The goal is a mean nearest-neighbour distance of 1.9755 Å for GaInN2 (P3m1), within 0.0010 Å. We vary the pressure and calculate with r2SCAN in VASP. Calculations are available only at 0, 2, 4, 6 and 8 GPa.

At 0 GPa, the result is 1.9977 Å. Because pressure usually brings the atoms closer together, a result that is too high points to 4 GPa. That setting gives 1.9829 Å.

The last two runs suggest, by a straight line, about 6.0 GPa. The closest setting we can use is 6 GPa. It yields 1.9758 Å. The tolerance is met, and the search ends here.